The aim here is to find the biaxial strain in the (0001) plane at which PtSe2 (CdI2 type) has a volume per atom of 19.165 Å³, give or take 0.010 Å³, using calculations with LDA in Quantum ESPRESSO. Any answer has to come from a short list, since runs are available at -2.25, -1.5, -0.75 and 0 % and nowhere in between.

We begin at −1.5 %, which yields 18.996 Å³. At this point the value is too low. It is well established that stretching a crystal usually gives it more volume, so 0 % is the sensible next step. It gives 19.164 Å³. That is within the tolerance, so the search stops here.